Target: a bulk modulus of 149.1 GPa within 2.0 GPa, among 9 crystals that contain boron. Each candidate is calculated in turn with PET-MAD-S 1.6 in UPET.

The table lists the formation energy of each candidate, as obtained in earlier calculations.

\begin{tabular}{lrr}
\hline
candidate & structure & formation energy (eV/atom) \\
\hline
GaBSbN & P3m1 & 0.043 \\
Al3B2As3P2 & R3m & -0.260 \\
InB3Sb4 & Pm & 0.407 \\
MgTiB4 & P6/mmm & -0.648 \\
Ga2BP3 & P3m1 & -0.295 \\
GaIn2B3Sb6 & P3m1 & 0.291 \\
AlInB2P4 & R3m & -0.149 \\
AlB4As2P3 & R3m & -0.232 \\
In4B3P7 & R3m & 0.025 \\
\hline
\end{tabular}

The choice is guided by earlier results for crystals that contain boron: where the formation energy is higher, the bulk modulus is mostly lower.

1. For AlB4As2P3, the first candidate, the bulk modulus is 121.9 GPa.
2. The result is too low, so MgTiB4 follows, with a lower formation energy of −0.648 eV/atom. It yields 150.5 GPa.

The result is within the tolerance, and this crystal is the one sought.